Among 11 crystals that contain arsenic, one with a transverse speed of sound of 4.04 km/s, within 0.08 km/s, is sought. Calculations with PBEsol in GPAW 26.7.0 are run one candidate at a time.

The table below gives the mean atomic mass of each candidate, which is already known.

| candidate | structure | mean atomic mass (u) |
|---|---|---|
| Al4Sb2AsP | P3m1 | 57 |
| BAsO4 | I-4 | 25 |
| Ga3SbAs2 | I-4m2 | 80 |
| Ga2CdPbAs4 | I-42m | 95 |
| AlB2As3 | Imm2 | 46 |
| ZnSiAs2 | I-42d | 61 |
| InAs | Pa-3 | 95 |
| Sc4AsP3 | Pm-3m | 43 |
| CsMg4As2P | P4/mmm | 51 |
| NiAs | NiAs type | 67 |
| Ga2AsCl | Pmn2_1 | 62 |

We choose candidates using a trend in earlier results for crystals that contain arsenic. In these, the transverse speed of sound is mostly lower when the mean atomic mass is higher. The first candidate is InAs. Its transverse speed of sound comes out at 2.09 km/s. The result is below the target. The next choice is Sc4AsP3, with a lower mean atomic mass of 43 u. It gives 4.06 km/s. This crystal is the one we looked for. The search ends here.